Using PET-OMat-S+D3(BJ) in UPET, I went through 9 crystals of two elements one at a time to find one with a maximum zone-centre phonon frequency without LO shift of 488.71 cm⁻¹, allowing 20.00 cm⁻¹. Values of volume per atom for all candidates were available from earlier calculations, as follows:

| candidate | structure | volume per atom (Å³) |
|---|---|---|
| Sb2Te3 | R-3m | 31.93 |
| AlSb | zinc blende | 29.13 |
| SnO2 | rutile | 12.42 |
| InTe | R3m | 35.23 |
| Sn3N4 | P31c | 17.03 |
| AlS | P6_3/mmc | 21.20 |
| AlSb | wurtzite | 29.15 |
| SnO2 | P4_2/nmc | 11.66 |
| MnS2 | P-1 | 15.61 |

Among crystals of two elements, earlier results showed volume per atom and maximum zone-centre phonon frequency without LO shift mostly moving in opposite directions: a larger volume per atom usually meant a lower maximum zone-centre phonon frequency without LO shift. This guided the choice. The first candidate was AlSb (zinc blende), and its maximum zone-centre phonon frequency without LO shift came out as 317.35 cm⁻¹. That was too low, so I took a crystal with a smaller volume per atom next: AlS, with a volume per atom of 21.20 Å³. It gave 498.23 cm⁻¹. That matched the target of 488.71 cm⁻¹ within the tolerance, which made this crystal the answer.